# ZnCdTe2 (P-4m2): steering its density with the pressure

Calculations with PBEsol in SIESTA are used to find the pressure at which the density of ZnCdTe2 (P-4m2) comes to 6.018 g/cm³, within 0.030 g/cm³. The available runs cover 0, 1.5, 3 and 4.5 GPa and nothing in between.

Starting from 0 GPa, the calculation gives 5.660 g/cm³. The value so far is too low. Since pressure raises the density, the next setting to try is 3 GPa, which gives 6.018 g/cm³. This result falls inside the tolerance, and the search stops here.